Calculations at the PBEsol level in FLEUR were used to locate the share of Al replaced by Ga at which Al4SbAs3 (P-43m) attains a band gap of 0.366 eV, to within 0.030 eV. All calculations were carried out on structures that had been relaxed beforehand using r2SCAN. Runs can be carried out only at 0, 25, 50, 75 and 100 %, with no intermediate settings.

A first calculation at 25 % gives a value of 0.533 eV. This is too high, and since a single run does not show which direction to take, a second run was made at 0 %, giving 0.635 eV.

From a straight line through the last two points, the target should lie at roughly 66 %. The run at 75 %, the nearest setting available, yields 0.219 eV. According to a linear estimate from the last two runs, the target is reached at about 48 %. At 50 %, the closest available setting, we find 0.383 eV. Since this is within the tolerance, the search is complete after four runs.